The aim is to find the biaxial strain in the (110) plane that brings the mean nearest-neighbour distance of Zr2NbO6 (I4/mmm) to 2.212 Å, within 0.002 Å. Each run is a PBE calculation in VASP 6.6.1. For reference, the available settings are 0, +1.2, +2.4 and +3.6 %, and no others.

At 0 %, the first calculation yields 2.200 Å. The current value is too low. From physics, stretching a crystal usually moves its atoms apart, so the search steps to +1.2 %. This gives 2.213 Å. The result meets the target within the tolerance, which ends the search after two runs.